**Adjusting the pressure to set the lattice parameter a of GaAlAs2 (P3m1)**

For GaAlAs2 (P3m1), the goal is a lattice parameter a of 3.86 Å within 0.01 Å, and GFN1-xTB calculations in tblite are used to find the pressure that achieves it. Runs were possible at 0, 2, 4 and 8 GPa and at no other settings, which limits the question to these points.

The first run, at 0 GPa, gives 4.00 Å. The value so far was too high. Because pressure usually shortens the lattice parameters, the next run used 2 GPa, which gave 3.96 Å.

Following a linear estimate of about 7.0 GPa from the last two runs, we take the closest available setting, 8 GPa, which gives 3.87 Å. The result falls within the tolerance, which ends the search after three runs.